**Finding the biaxial strain in the (001) plane that gives CeIr3B (Pm-3m) a chosen volume per atom**

The task is to find the biaxial strain in the (001) plane at which CeIr3B (Pm-3m) has a volume per atom of 14.77 Å³, to within 0.02 Å³. The calculations use PBEsol in VASP. Only the following settings are available for runs: -2.4, -1.6, -0.8 and 0 %.

The first run, at 0 %, gives 15.04 Å³. The value so far is too high. Since stretching a crystal usually gives it more volume, the next setting should be -1.6 %. The run at -1.6 % gives 14.78 Å³. The value falls within the tolerance, so no further runs are needed. In all, the search took two runs.